Using PBEsol in the unnamed code, we calculate the pressure of In2Au (Fm-3m) at several settings of the biaxial strain in the plane normal to [001], looking for the one that gives -1.7 GPa within 0.2 GPa. Runs are available at -4.62, +0.95, +1.23 and +3.04 % and at no other settings.

A first calculation at +1.23 % yields -0.7 GPa. It helps to recall that stretching a crystal lowers the pressure in it. With the value too high, this points us toward +3.04 %, which gives -1.6 GPa. This result is close enough to the target, so the search stops after two runs.